### Screening crystals of two elements by linear thermal expansion coefficient at 300 K

The aim is to find, among 11 crystals of two elements, one whose linear thermal expansion coefficient at 300 K comes to 13.83 ×10⁻⁶/K, within 0.30 ×10⁻⁶/K. I ran PET-OMAD-S in UPET for one candidate at a time. Each candidate's bulk modulus is known from earlier calculations and is given in the following table.

| candidate | structure | bulk modulus (GPa) |
|---|---|---|
| BePd2 | I4/mmm | 183.54 |
| LuAg2 | I4/mmm | 89.29 |
| SiGe5 | I-4m2 | 68.53 |
| PdPt | P4/mmm | 237.74 |
| ZnPt3 | Cu3Au type | 213.74 |
| Al3Pt | P-6m2 | 105.39 |
| ZnRh | CsCl type | 189.51 |
| IrMo | Pmma | 306.29 |
| BeRh | CsCl type | 208.18 |
| CaGe2 | CdI2 type | 51.76 |
| Ga2Pt | antifluorite | 123.92 |

Among crystals of two elements, the earlier calculations mostly pair a higher bulk modulus with a smaller linear thermal expansion coefficient at 300 K. I applied this rule only to crystals of two elements when choosing the next candidate.

The search began with Ga2Pt, which gave a linear thermal expansion coefficient at 300 K of 12.32 ×10⁻⁶/K. The result was below the target, so the next run was SiGe5, with its lower bulk modulus of 68.53 GPa. It gave 5.46 ×10⁻⁶/K. SiGe5 did not follow the rule of thumb: its result moved away from the target. So the bulk modulus is only part of the picture, and the search continued. Since the result was too low, the next candidate needed a lower bulk modulus. I chose CaGe2, with 51.76 GPa, and got 13.91 ×10⁻⁶/K. Since this result is within the tolerance, I stopped here. This is the crystal the search was for.